The aim was to find which of 13 crystals that contain calcium had a formation energy of −1.582 eV/atom, within 0.100 eV/atom. The formation energy was calculated for one candidate at a time with PBEsol in Quantum ESPRESSO 7.5. The table below lists the volume per atom of the candidates, taken from earlier calculations.

```
candidate               volume per atom (Å³)
Ca2SiO4 (Pnma)                         13.59
SrCaHfRuO6 (I-4)                       12.33
Ca2ScTaO6 (P4/mmm)                     12.76
Ba2Ca2Zn3HgO8 (P4/mmm)                 14.95
Ca3GeO (Imma)                          20.40
Ca4S3O (Pm-3m)                         20.49
CaNi2Si (P6_3/mmc)                     16.39
Ca3MgO4 (Cmmm)                         12.56
CaCu2SiTe4 (I-42m)                     28.87
CsCaHfNbO6 (F-43m)                     13.64
Ca2TiMnO6 (Fm-3m)                      10.74
SrCaBrN (P2/m)                         21.95
SrCa3O4 (R-3m)                         14.34
```

Earlier results for crystals that contain calcium showed that those with a larger volume per atom mostly had a higher formation energy. This guided the choice of candidates.

1. The first calculation, for Ca3MgO4, gave a formation energy of −2.923 eV/atom.
2. The value fell short of the target, so the search moved to a larger volume per atom, taking Ca3GeO (20.40 Å³). It gave −1.643 eV/atom.

The search ended here, since this crystal was the one being looked for.